## Locating the strain along [1-100] under uniaxial stress at which Sc2O3 (R-3c) attains a target maximum zone-centre phonon frequency without LO shift

Calculations with r2SCAN (unnamed code) are used to find the strain along [1-100] under uniaxial stress that brings the maximum zone-centre phonon frequency without LO shift of Sc2O3 (R-3c) to 661.2 cm⁻¹, within 0.6 cm⁻¹. Calculations are available only at the following settings: -3, -2, -1 and 0 %.

The first run, at 0 %, gives 649.4 cm⁻¹. With the first result, obtained at the end of the range, lying below the target, the remaining candidates all lie on one side. −1 % follows and yields 653.3 cm⁻¹. From a straight line through the last two runs, the target lies at about −3.0 %. The run at −3 %, the closest available setting, gives 661.5 cm⁻¹. With this result inside the tolerance, the search concludes after three runs.

The table below lists every run in the sequence in which it was carried out.

| strain (%) | max. phonon at Γ, no LO shift (cm⁻¹) |
|---|---|
| 0 | 649.4 |
| −1 | 653.3 |
| −3 | 661.5 |